# Finding a crystal with a set density among crystals of space group P4/mmm

I search 12 crystals of space group P4/mmm for a density of 4.0 g/cm³ ± 0.3 g/cm³, calculating one candidate after another with PBE in the unnamed code.

Each candidate's mean atomic mass is known in advance. The table gives it.

```
candidate	mean atomic mass (u)
Sc3AlN4	27.23
Sr2HfPbO6	65.69
TaVC2	63.98
ZnNiCu2	62.79
YCd4SbS4	78.85
CaTi2PbO6	43.90
Sc2TiAlO6	26.08
Na2Si2O5	20.24
YCd4SbS2O2	75.64
CaHf2PbO6	70.03
Li2MgAg	36.51
Al2CoPt	76.99
```

Earlier results for crystals of space group P4/mmm show that those with a higher mean atomic mass mostly have a higher density. I use this to guide the choice.

First, YCd4SbS2O2: 5.8 g/cm³.

That is too high, so I turn to a crystal with a lower mean atomic mass: ZnNiCu2, at 62.79 u. It gives 8.7 g/cm³.

ZnNiCu2 moved the result further from the target, so the mean atomic mass alone is not a reliable guide. We were above the target. Following the rule of thumb, we tried Na2Si2O5, whose mean atomic mass of 20.24 u is lower. The result was 3.4 g/cm³.

Drawing a straight line through the last two points, I expect the target at a mean atomic mass of roughly 25.06 u. I pick Sc2TiAlO6 (26.08 u) and get 4.1 g/cm³.

This crystal meets the target, which ends the search after four runs.